Share of Ge replaced by Cd needed for a given density in GeS (R3m)

At what share of Ge replaced by Cd is the density of GeS (R3m) equal to 5.503 g/cm³, within 0.080 g/cm³? PBEsol calculations in Quantum ESPRESSO 7.5 give the answer. Runs are possible only at the following settings: 0, 25, 50, 75 and 100 %.

The first run, at 50 %, gives 5.247 g/cm³.

The result is too low, and a single run cannot tell which way to move. At 100 % it is 6.077 g/cm³.

A linear estimate from the last two runs puts the target near 65 %. The closest setting, 75 %, gives 5.645 g/cm³.

No setting meets the target. 50 % and 75 % are neighbours, and the target lies between their results, but neither is within the tolerance. The closest is 75 %, with 5.645 g/cm³. A straight line between the two results reaches 5.503 g/cm³ at about 66 %.

For reference, the runs above are listed here in the order they were done.

| share replaced (%) | density (g/cm³) |
|---|---|
| 50 | 5.247 |
| 100 | 6.077 |
| 75 | 5.645 |